# Finding the thickness of a film with (110) faces that gives RuSi (CsCl type) the wanted density of states near the Fermi level

We want to find the thickness of a film with (110) faces that brings the density of states near the Fermi level of RuSi (CsCl type) to 0.53 states/eV per atom, within 0.02 states/eV per atom. The density of states near the Fermi level is calculated with PBEsol, using Quantum ESPRESSO 7.5. Only the settings 4.1, 6.2, 8.2 and 10.3 Å can be used for the calculations.

We start at 8.2 Å, which gives 0.44 states/eV per atom. This is too low, and one run alone does not show which way to go, so a second run is made at 4.1 Å. It gives 0.79 states/eV per atom. With the target between the results at 4.1 Å and 8.2 Å, the run at 6.2 Å comes next and gives 0.53 states/eV per atom. That is within the accepted range of the target, so the search finishes here.